# Films with (11-20) faces: picking one by its ionisation energy

We search 16 films with (11-20) faces for an ionisation energy of 5.10 eV, within 0.05 eV, calculating one candidate at a time with r2SCAN in the unnamed plane-wave code.

Here is the band gap for each candidate, taken from earlier calculations.

```
candidate           crystal structure                   film  band gap (eV)
Pb5Te2Se2S(11-20)                 R3m                  8.8 Å           1.41
KYF4(11-20)                         –  8 Å, K at the surface           7.24
GaAlAs2(11-20)                   P3m1                  4.0 Å           2.22
BP(11-20)                    wurtzite                  4.7 Å           0.38
Zn4CdTeSe4(11-20)                 R3m                  6.1 Å           2.21
GeSn3(11-20)                     P3m1        6.8 Å, H-capped           1.70
Li2HCl(11-20)                    R-3m                 15.0 Å           4.33
ZnAlPS(11-20)                     R3m                 17.2 Å           2.24
SrZrO2(11-20)                     R3m                  5.4 Å           0.19
MgGeN2(11-20)                    P3m1                 16.0 Å           0.96
InAgO2(11-20)                    R-3m                  9.8 Å           0.83
ZnGeN2(11-20)                     R3m                  4.8 Å           0.79
MgO(11-20)                   wurtzite                  5.0 Å           3.38
Si3Sn(11-20)                      R3m        6.1 Å, H-capped           1.67
MgBe2As2(11-20)                 P-3m1                  3.8 Å           2.24
AlGa2In2Sb5(11-20)                R3m                  4.5 Å           1.37
```

For films with (11-20) faces, earlier results tell us something useful: when the band gap is larger, the ionisation energy is mostly higher too. So we let the band gap steer the search.

1. We try Si3Sn(11-20) first and find 4.95 eV.
2. Since we're below the target, we try GeSn3(11-20), with its larger band gap of 1.70 eV. It gives 5.11 eV.

Here we find it: this is the crystal we are after.